Using LDA in the unnamed code, we searched for the biaxial strain in the plane normal to [111] giving a shortest interatomic distance of 2.788 Å for Sn (diamond), to within 0.001 Å. The available runs covered -2.5, -1.25, -0.83, 0, +0.42, +1.25, +1.67, +2.08 and +2.5 % and no other settings.

We started at +2.5 %, which gave 2.812 Å. The value was too high. Since stretching a crystal usually moves its atoms apart, the next run used +1.25 %, which gave 2.808 Å. The direction was right but the step too small, so we tried +0.42 %. This gave 2.805 Å.

Moving further in the same direction, we ran at 0 % and obtained 2.804 Å. The change was in the right direction but too small, so we went on to −0.83 %, which gave 2.790 Å. The last step went the right way but not far enough, so the next run was at −1.25 %. It gave 2.784 Å. No setting met the tolerance. The target of 2.788 Å lay between the results for −1.25 % and −0.83 %, which are neighbouring settings, but neither was close enough. The closest was −0.83 %, at 2.790 Å, and a straight line between the two results reached the target at about −0.97 %.

The following table records each run in the sequence in which it was performed.

```
strain (%)	shortest distance (Å)
2.5	2.812
1.25	2.808
0.42	2.805
0	2.804
-0.83	2.790
-1.25	2.784
```